We ask at which volume per atom the pressure of Cu (Pm-3m) reaches 6.2 GPa, within 1.0 GPa, and answer with LDA calculations in the unnamed code. The answer has to come from a fixed set of settings, because runs are possible only at 11.59, 12.094, 12.598, 13.606 and 14.11 Å³.

Our first setting is 13.606 Å³. It gives -8.9 GPa. The last value is too low, and a smaller volume means a higher pressure. So we step to 12.094 Å³, where the calculation returns 6.3 GPa. That value lies close enough to the target, 6.2 GPa, and we stop after two runs.